Identifying a crystal with the target elastic constant C13 among crystals of space group P4/mmm that contain ruthenium

Which of 13 crystals of space group P4/mmm that contain ruthenium has an elastic constant C13 of 145.75 GPa within 3.00 GPa? The elastic constant C13 is calculated with PBE in VASP, one candidate at a time.

Earlier calculations give the following values of formation energy for the candidates.

```
candidate  formation energy (eV/atom)
NiRuSi2                         -0.45
Al2RhRu                         -0.89
TiRu2Mo                         -0.27
TaAlRu2                         -0.66
CuRu3                            0.23
Fe2NiRu                          0.14
Al2CoRu                         -0.62
Al2CuRu                         -0.51
NbCoRu2                         -0.15
NbAlRu2                         -0.58
CoRuSi2                         -0.50
TaCu2Ru                         -0.02
NiRuSi4                         -0.35
```

Earlier results for crystals of space group P4/mmm that contain ruthenium show that those with a higher formation energy mostly have a higher elastic constant C13, which guides the choice.

The search begins with TaCu2Ru, with an elastic constant C13 of 158.69 GPa.

This is too high, so a crystal with a lower formation energy follows: NbCoRu2 (-0.15 eV/atom), which gives 212.57 GPa.

Contrary to the rule of thumb, the result moved away from the target with NbCoRu2. Factors other than the formation energy play a role, and we go on. A lower formation energy should lower the result, so Al2RhRu (-0.89 eV/atom) is calculated next, giving 128.33 GPa.

Linearly, the last two results point to a formation energy of about -0.74 eV/atom. Among the remaining candidates, TaAlRu2 (-0.66 eV/atom) is closest. It gives 140.76 GPa.

A straight line through the last two results puts the target at a formation energy of about -0.57 eV/atom. Of those left, NbAlRu2 (-0.58 eV/atom) comes nearest and gives 144.34 GPa.

This result is within tolerance of the target, so this is the crystal sought.